## Search among crystals of three elements for a specified formation energy

The task is to find, among 11 crystals of three elements, one whose formation energy equals −1.972 eV/atom within 0.070 eV/atom. Each candidate is calculated in turn with VASP at the r2SCAN level.

Each candidate is listed with its mean atomic mass, which is known beforehand.

\begin{tabular}{lrr}
\hline
candidate & structure & mean atomic mass (u) \\
\hline
TiPtGe2 & Pmc2\_1 & 97 \\
In2NiF4 & I4/mmm & 52 \\
TaNbN2 & P-6m2 & 75 \\
Ca2AgO3 & C2/m & 39 \\
Ag3Au3Sn2 & Pmm2 & 144 \\
KBiS2 & R-3m & 78 \\
Mg2P2O7 & C2/m & 20 \\
CaSn2Pb & P4/mmm & 121 \\
Cr2AlN & P6\_3/mmc & 36 \\
Pb4Te3S & Pm-3m & 155 \\
MgPd2Pt5 & I4/mmm & 152 \\
\hline
\end{tabular}

The choice is guided by earlier results for crystals of three elements, in which the formation energy is mostly higher where the mean atomic mass is higher.

The first candidate is TiPtGe2, and its formation energy comes out as −0.477 eV/atom.

Too high a value calls for a lower mean atomic mass, and Mg2P2O7, with 20 u, is calculated next, yielding −2.831 eV/atom.

A straight line through the last two results puts the target at a mean atomic mass of about 48 u. Of the remaining candidates, In2NiF4 comes nearest (52 u) and gives −1.945 eV/atom.

This crystal is accordingly taken as the one that was looked for, and no further crystals are examined.